### Screening of crystals that contain aluminium for a target value of band gap

This search concerns 14 crystals that contain aluminium, of which one with a band gap within 0.200 eV of 4.928 eV is to be found. Each candidate is evaluated separately in GPAW with HSE06@PBE. The geometries were taken from an earlier relaxation with PBEsol. The candidates and their previously known mean atomic masses are as follows.

| candidate | structure | mean atomic mass (u) |
|---|---|---|
| Li3AlGaInO6 | Cm | 27.36 |
| AlGa2P3 | Cmc2_1 | 43.23 |
| LiNbAlBiO6 | Pm | 43.18 |
| Al2GaN3 | I4/mmm | 27.62 |
| Al7GaSb4As4 | Cm | 65.33 |
| Na2AlGaO4 | C2/m | 25.84 |
| Al2Ga3P5 | Cm | 41.80 |
| Al2GaIn3Sb6 | Cm | 99.89 |
| YAlGaN3 | C2/m | 37.94 |
| Al2GaIn3N6 | P31m | 46.02 |
| AlIn2B3N6 | Cm | 31.09 |
| AlGaSe3 | Pmn2_1 | 66.72 |
| KZr2AlO6 | P4/mmm | 34.45 |
| AlInBN3 | P3m1 | 32.44 |

The choice of candidates is guided by earlier results for crystals that contain aluminium, in which a higher mean atomic mass mostly goes with a smaller band gap. The search begins with Al2Ga3P5, giving 2.174 eV. Being below the target, the result points to a lower mean atomic mass. For Na2AlGaO4 (mean atomic mass 25.84 u), the calculation gave 5.538 eV. Joining the last two results by a straight line, the target corresponds to a mean atomic mass of approximately 28.73 u. The calculation for Al2GaN3, the nearest remaining candidate at 27.62 u, gave 3.889 eV. To bring the value up, the next pick had a lower mean atomic mass. It was Li3AlGaInO6, whose mean atomic mass was 27.36 u, and the result was 4.994 eV. The value falls within the tolerance, so the search was stopped at this crystal.